Using RPBE in GPAW, we searched for the biaxial strain in the (11-20) plane at which the density of states near the Fermi level of MnSe (NiAs type) equalled 0.62 states/eV per atom within 0.01 states/eV per atom. All crystal structures had been relaxed beforehand with PBEsol. The available settings were 0, +1.2, +2.4 and +3.6 %, and no calculations were made between or beyond them.

Starting at 0 %, we found 0.71 states/eV per atom.

With the first run at the end of the available range and its result too high, every remaining candidate lay on one side. We took +1.2 % next and obtained 0.67 states/eV per atom.

The linear estimate from the last two runs was about +2.7 %. The closest setting available was +2.4 %, and it gave 0.64 states/eV per atom.

Drawing a straight line through the last two results, we estimated the target at about +3.2 %. We ran at +3.6 %, the nearest available setting, and obtained 0.62 states/eV per atom.

The result was close enough to 0.62 states/eV per atom, within the tolerance, and the search stopped here.

The following table summarises the runs in the order in which they were done.

```
strain (%)  DOS within 0.2 eV of the Fermi level (states/eV per atom)
0                                                                0.71
1.2                                                              0.67
2.4                                                              0.64
3.6                                                              0.62
```